Calculations with PBE0 in VASP are used to find the pressure for which Y2O3 (P-3m1) attains a band gap of 6.55 eV, to within 0.01 eV. Prior to these calculations, the structures were relaxed with PBE. The settings considered here are restricted to 0, 2.5, 5 and 10 GPa.

An initial run is made at 2.5 GPa and results in 6.51 eV. As the value lies below the target and one run alone does not indicate the trend, 0 GPa is tried next, giving 6.47 eV. From a straight line through the two most recent results, the target is expected at about 5.0 GPa. The run is made at 5 GPa, the nearest available setting, and gives 6.55 eV. This lies within the tolerance, and the search was concluded after three runs.